## Adjusting strain along [001] under uniaxial stress to reach a set uniaxial stress for Mn3ZnF8 (P-42m)

SevenNet-0 calculations in SevenNet 0.13.0 are used to find at which strain along [001] under uniaxial stress the uniaxial stress of Mn3ZnF8 (P-42m) equals 1.739 GPa, within 0.200 GPa. Calculations can be carried out only at the following settings: -2.4, -1.2, +1.2 and +2.4 %.

The search starts at +1.2 %, which gives 1.050 GPa. Physically, more stretching needs more tensile stress. The value so far being too low, the next run uses +2.4 % and produces 1.734 GPa. Here the result falls within the tolerance, which concludes the search.